**Adjusting the volume per atom of MgSe (rock salt) by varying the share of Se replaced by Te**

In this example we ask at which share of Se replaced by Te the volume per atom of MgSe (rock salt) reaches 25.726 Å³, within 0.300 Å³. We answer the question with calculations using PBEsol in SIESTA 5.4.2. In the present case, a calculation can be run at 0, 25, 50, 75 and 100 % only.

We begin at 100 % and obtain 26.203 Å³.

Since the first run sat at the edge of the available settings and its value was too high, the remaining settings all lie on one side. Of these, 75 % is tried next and gives 24.927 Å³.

This search finds no suitable setting. The target of 25.726 Å³ lies between the results of the neighbouring settings 75 % and 100 %, and both are outside the tolerance. The result of 100 %, 26.203 Å³, is the closer one. If we draw a straight line between the two results, it reaches the target at about 91 %.